For GaN (wurtzite), the question is which share of Ga replaced by Al yields a lattice parameter c of 5.053 Å, within 0.010 Å. The answer is sought through PET-MAD-S 1.6+D3(BJ) calculations performed with UPET 0.3.1. Only the settings 0, 12.5, 62.5, 75 and 100 % are accessible to the calculations.

Starting at 0 %, the value obtained is 5.170 Å.

An extreme setting was used for the first run, and the resulting value exceeded the target. The remaining settings all lie on one side of it. Of these, 12.5 % came next and gave 5.147 Å.

The straight line through the previous two results meets the target at about 64 %. Taking the nearest available setting, 62.5 %, the value obtained is 5.050 Å.

The target is thereby reached within the tolerance, which ends the search after a total of three runs.

The runs described above are collected in the table that follows, ordered as they were performed.

```
share replaced (%),c (Å)
0,5.170
12.5,5.147
62.5,5.050
```